Using SIESTA with PBE, we determine the biaxial strain in the (001) plane at which the minimum direct gap of Na3VO4 (I-42m) comes to 3.92 eV, allowing a tolerance of 0.01 eV. Runs are limited to 0, +0.8, +1.6 and +2.4 %, and no intermediate settings are available.

Starting at 0 %, we obtain 3.97 eV. At the extreme setting used first, the value was too high. Settings on one side are therefore the only ones left, and +1.6 % was tried next. It gave 3.88 eV. Drawing a straight line through the two most recent points gives about +0.89 % for the target. The closest setting we can use is +0.8 %, and it yields 3.92 eV. This lies within the tolerance, and the search is complete after three runs in total.